Of 12 crystals of space group P3m1 that contain carbon, we looked for one with a formation energy of −0.1207 eV/atom to within 0.0300 eV/atom, calculating the formation energy with r2SCAN in the unnamed code for one candidate at a time.

Values of mean nearest-neighbour distance for all candidates were already available from earlier calculations:

| candidate | mean nearest-neighbour distance (Å) |
|---|---|
| Zr3Ta2MoC6 | 2.2587 |
| ZrTa3Al2C2 | 2.3611 |
| Si5Ge5C2 | 2.1806 |
| TaNb2WC2 | 2.1675 |
| VMoC | 2.0502 |
| TiTa3Al2C2 | 2.3275 |
| VWCN | 2.1276 |
| Ta2NbSiC4 | 2.0040 |
| TiNb2SiC4 | 1.9972 |
| RuMoSiC | 2.2350 |
| HfTa3Al2C2 | 2.3564 |
| HfWCN | 2.2127 |

For crystals of space group P3m1 that contain carbon, a larger mean nearest-neighbour distance had mostly come with a lower formation energy in earlier results, so the search followed that trend.

The first candidate was TiTa3Al2C2, with a formation energy of −0.6943 eV/atom. To bring the value up, we picked VWCN, with a smaller mean nearest-neighbour distance of 2.1276 Å, and obtained −0.6702 eV/atom. The value fell short of the target, so we moved to a smaller mean nearest-neighbour distance and took TiNb2SiC4 (1.9972 Å), which gave −0.1383 eV/atom. This crystal was the one sought, which ended the search.